### Screening films with (11-20) faces that contain cobalt for a particular maximum atomic spin moment

Among 8 films with (11-20) faces that contain cobalt, the search is for a crystal with a maximum atomic spin moment of 1.577 μB, allowing 0.020 μB. Each candidate's maximum atomic spin moment is computed in turn with PBEsol in GPAW 26.7.0.

The following table gives the density of states near the Fermi level for every candidate, taken from earlier calculations.

| candidate | crystal structure | film | DOS within 0.2 eV of the Fermi level (states/eV per atom) |
|---|---|---|---|
| AlCo2Cu3(11-20) | – | 7 Å, Al at the surface | 0.837 |
| FeCo(11-20) | WC type | 7.3 Å | 0.997 |
| ZnCo(11-20) | WC type | 7.7 Å | 0.907 |
| CdCoTe2(11-20) | R3m | 6.4 Å | 1.012 |
| CoCuPt(11-20) | P3m1 | 4.0 Å | 1.268 |
| CoCu2(11-20) | CdI2 type | 5.0 Å | 0.784 |
| CoNiCu(11-20) | P3m1 | 6.2 Å | 1.122 |
| ZnCoTe2(11-20) | R3m | 6.2 Å | 0.890 |

Earlier results for films with (11-20) faces that contain cobalt show that those with a higher density of states near the Fermi level mostly also have a larger maximum atomic spin moment, and this guides the choice among the candidates.

Beginning with CdCoTe2(11-20), the maximum atomic spin moment is found to be 1.757 μB. Since the value is too high, the next candidate should have a lower density of states near the Fermi level. ZnCo(11-20), with 0.907 states/eV per atom, gives 1.581 μB. With this value close to 1.577 μB, the search has found its crystal after two runs.